Question: which of 11 crystals of space group Pnma has a formation energy of -0.493 eV/atom, within 0.090 eV/atom? The formation energy is calculated with r2SCAN+rVV10 in VASP 6.6.1, one candidate at a time.

Values of the volume per atom from earlier calculations are given for each candidate in the table below.

| candidate | volume per atom (Å³) |
|---|---|
| GaInO3 | 10.5 |
| SnTe | 32.4 |
| Sc2Se3 | 21.1 |
| GeTe | 26.9 |
| Sb2Se3 | 27.8 |
| AlGaO3 | 9.2 |
| SnBr2 | 30.6 |
| SnCl2 | 25.9 |
| ScGaO3 | 10.0 |
| SnSe | 27.2 |
| SnS | 24.7 |

Earlier results for crystals of space group Pnma show that those with a larger volume per atom mostly have a higher formation energy. This guides the choice of candidates.

The search begins with Sb2Se3, for which the calculated formation energy is -0.290 eV/atom. The value is above the target. The next candidate, SnCl2, has a smaller volume per atom (25.9 Å³) and gives -1.208 eV/atom. Linear estimate from the last two points: target at a volume per atom of about 27.4 Å³. Closest remaining candidate: SnSe, at 27.2 Å³. Result: -0.480 eV/atom. With a deviation from -0.493 eV/atom inside the tolerance, this crystal is the one sought.